This entry searches 9 crystals with the half-Heusler structure for an elastic constant C12 of 117.7 GPa, within 2.0 GPa. Each candidate is calculated in turn with LDA in SIESTA. For each candidate, the volume per atom is known from earlier calculations. The values follow.

| candidate | volume per atom (Å³) |
|---|---|
| ZrCoAs | 15.8 |
| YPdBi | 23.8 |
| TiNiSn | 16.5 |
| YPtBi | 24.1 |
| TiNiGe | 14.3 |
| NbFeSb | 16.9 |
| YNiBi | 21.2 |
| ZnGaAu | 17.8 |
| VFeSb | 15.4 |

The choice is guided by earlier results for crystals with the half-Heusler structure. In these, a larger volume per atom mostly comes with a lower elastic constant C12.

1. The first run is for YPtBi. Its elastic constant C12 is 75.0 GPa.
2. The value falls short. Moving to a smaller volume per atom, the next candidate is ZnGaAu (17.8 Å³). It gives 105.8 GPa.
3. A linear estimate from the last two results gives a volume per atom of about 15.4 Å³. The closest remaining candidate is VFeSb, at 15.4 Å³. The result is 134.9 GPa.
4. A straight line through the last two results puts the target at a volume per atom of about 16.8 Å³. Of the candidates left, NbFeSb comes nearest, with 16.9 Å³. It gives 117.9 GPa.

This crystal is the match. The search took four runs.